## Target density: a search over crystals that contain sulfur

We searched 8 crystals that contain sulfur for a density of 6.589 g/cm³ within 0.080 g/cm³, calculating one candidate at a time with PBE in VASP. Listed below is the mean atomic mass of each candidate, already known:

| candidate | mean atomic mass (u) |
|---|---|
| Zn3Cd2Se2S3 (R3m) | 67.5 |
| Cu3Se2S (Cmcm) | 63.4 |
| MgZn2HgSe2S2 (P1) | 72.2 |
| TiNb3S8 (C2/m) | 48.6 |
| Rb2TaNbS6 (Fm-3m) | 63.7 |
| Cu6SeS5 (P3m1) | 51.7 |
| Hg2Pb2Se3S (Pm) | 135.6 |
| CsAu3S2 (P-3m1) | 131.3 |

Earlier results show that, for crystals that contain sulfur, the density is mostly higher when the mean atomic mass is higher. This guides which candidate comes next.

The first candidate is Zn3Cd2Se2S3, with a density of 4.704 g/cm³. Since the value is too low, we pick CsAu3S2 with its higher mean atomic mass (131.3 u) and obtain 6.549 g/cm³. That matches 6.589 g/cm³ within tolerance, and this crystal is the one looked for, found after two runs.